The effective electron mass is to be 0.20 mₑ, within 0.02 mₑ, for one of 12 crystals of three elements. Candidates are calculated singly with PBE+D3, using CP2K. Before these calculations, the structures were relaxed with PBEsol.

We begin with the minimum direct gap of each candidate, known from earlier calculations.

```
candidate  structure  minimum direct gap (eV)
AlIn5P6           Cm                    0.990
Zn3CdO4           Cm                    0.356
Si3SnO8          R3m                    3.177
CaClF         P4/nmm                    5.630
Si2P2O        Cmc2_1                    1.599
SiSnC2        P6_3mc                    2.900
LaAlO3          Imma                    3.781
Si3Ge3N8          R3                    3.190
Si4GeC5         P3m1                    2.812
SiGe3O8          R-3                    1.476
MgZn5O6         P31m                    1.152
MgZnO2          C2/m                    2.361
```

For crystals of three elements, earlier results show the effective electron mass is mostly larger where the minimum direct gap is larger. That points the way. Candidate 1 is Si3SnO8, with an effective electron mass of 0.70 mₑ. Since the value exceeds the target, we choose a smaller minimum direct gap: Zn3CdO4 (0.356 eV), which gives 0.09 mₑ. The linear estimate for the minimum direct gap is about 0.865 eV. The nearest candidate left is AlIn5P6 (0.990 eV), giving 0.08 mₑ. For AlIn5P6 the value moved the wrong way, so the minimum direct gap is clearly not the only factor. The search carries on. Since the value falls short of the target, we choose a larger minimum direct gap: Si2P2O (1.599 eV), which gives 0.42 mₑ. A linear estimate from the last two results gives a minimum direct gap of roughly 1.205 eV. The closest remaining candidate is MgZn5O6, at 1.152 eV, which gives 0.19 mₑ. That is close enough to the target, so this crystal is the answer.